The band gap of AlGa2P3 (Imm2) should come to 1.579 eV, within 0.020 eV. The question is which shear strain between [001] and [100] achieves this, and PBE calculations in Quantum ESPRESSO 7.5 settle it. Runs were possible at a fixed set of values, namely 0, +2.25, +4.5 and +6.75 %.

A first run at 0 % returns 1.681 eV.
Starting at one end of the range gave a value above the target. The search can now only go in one direction. It continues with +4.5 %. The result there is 1.398 eV.
A linear estimate from the last two runs puts the target near +1.6 %. We run at +2.25 %, the nearest setting. The result is 1.570 eV.
That counts as a match for 1.579 eV. The search stops after three runs.